It is to be found which of 8 crystals of space group C2 reaches an effective electron mass of 0.17 mₑ to within 0.03 mₑ. For this, PBEsol calculations in GPAW 26.7.0 are run on one candidate at a time.

For each candidate, the minimum direct gap has been determined in earlier calculations. These values are collected in the table below.

| candidate | minimum direct gap (eV) |
|---|---|
| ZnGe2SnO7 | 2.12 |
| Zn2BeHgTe4 | 0.97 |
| TiSnO4 | 2.36 |
| K2Hg3Sn2S8 | 1.85 |
| MgZn4CdTe6 | 1.23 |
| Al6SbAs2P3 | 1.06 |
| Hf2Se3S | 1.93 |
| Si3CO8 | 5.75 |

For crystals of space group C2, it is known from earlier results that a larger minimum direct gap mostly goes with a larger effective electron mass. Candidates are chosen with this in mind. A first calculation was made for Hf2Se3S, giving 1.10 mₑ. That is too high, so the next candidate should have a smaller minimum direct gap: Zn2BeHgTe4, with a minimum direct gap of 0.97 eV. It gives 0.09 mₑ. A linear estimate from the last two results places the target near a minimum direct gap of 1.05 eV. The closest remaining candidate is Al6SbAs2P3, at 1.06 eV, for which 0.28 mₑ was obtained. The search has been concluded without a match. On the basis of the results obtained so far and the rule used to guide the search, the wanted crystal is expected to have a minimum direct gap between 0.97 eV and 1.06 eV, but none of the untried candidates falls in that range. The closest result, 0.09 mₑ, was obtained for Zn2BeHgTe4.